The target is a substitution energy of 1.44 eV with a tolerance of 0.10 eV, among 9 antimony-doped crystals. Calculations use r2SCAN+D3(BJ) in the unnamed code, one candidate at a time.

From earlier calculations, the candidates have the following changes in volume per atom:

| candidate | crystal structure | defect | change in volume (%) |
|---|---|---|---|
| Bi2Te2S | R-3m | Sb-doped, cell of 35 atoms | −0.4 |
| Ga3In3Te4Se2 | Cm | Sb-doped, cell of 36 atoms | −1.3 |
| WMoTe2S2 | Cm | Sb-doped, cell of 36 atoms | 2.6 |
| Zr2Hf3Se10 | P-3m1 | Sb-doped, cell of 45 atoms | −0.3 |
| WMo2SnTe8 | Pm | Sb-doped, cell of 24 atoms | −1.4 |
| NbS2 | CdI2 type | Sb-doped, cell of 27 atoms | 2.8 |
| AlGa3P4 | P-4m2 | Sb-doped, cell of 32 atoms | 2.2 |
| HfPtTe2Se2 | P3m1 | Sb-doped, cell of 24 atoms | −2.3 |
| Sn4Se7S | P3m1 | Sb-doped, cell of 36 atoms | −0.5 |

Among antimony-doped crystals, a larger change in volume per atom has mostly gone with a higher substitution energy in earlier results, and the search uses this. For Sb-doped Sn4Se7S, the first candidate, the calculated substitution energy is 1.92 eV. Since the value exceeds the target, we pick Sb-doped Ga3In3Te4Se2, with a smaller change in volume per atom of −1.3 %. Its result is 1.49 eV. This crystal is the one that was looked for, so the search ends after two runs.